Screening crystals that contain phosphorus by minimum direct gap

Among 16 crystals that contain phosphorus, the task is to find one with a minimum direct gap of 5.6 eV, within 0.2 eV. Candidates were run with HSE06 in the unnamed plane-wave code, one by one. Structures were relaxed with PBE first, and the properties were then calculated on those fixed structures with a different method.

Below are the candidates with their mean atomic mass, a property known in advance.

| candidate | structure | mean atomic mass (u) |
|---|---|---|
| GaIn4As2P3 | I-4m2 | 77.18 |
| Al5P3N2 | R3m | 25.58 |
| Zn3P2 | P4_2/nmc | 51.62 |
| Na3PO4 | I-42m | 20.49 |
| GaIn4P5 | R3m | 68.39 |
| Al4SbAs2P | Cm | 51.31 |
| GaP | wurtzite | 50.35 |
| Mg2Zn2Si4P3N5 | P1 | 28.42 |
| BaSnP2O8 | C2/m | 37.16 |
| Al6As5P | P31m | 47.29 |
| Ga2AsP | P-4m2 | 61.34 |
| LaTaP2Cl2 | R-3m | 75.45 |
| BP | R-3m | 20.89 |
| AlIn2As2P | Imm2 | 72.91 |
| ScPO4 | I-4 | 23.32 |
| Al2AsP | R3m | 39.96 |

The choice is guided by earlier results for crystals that contain phosphorus. In these, crystals with a higher mean atomic mass mostly have a smaller minimum direct gap.

1. Starting with Al5P3N2, the calculated minimum direct gap is 0.7 eV.
2. Since the value is too low, the next candidate should have a lower mean atomic mass. That is Na3PO4, at 20.49 u, and it yields 5.7 eV.

Na3PO4 meets the target with 5.7 eV, after two runs.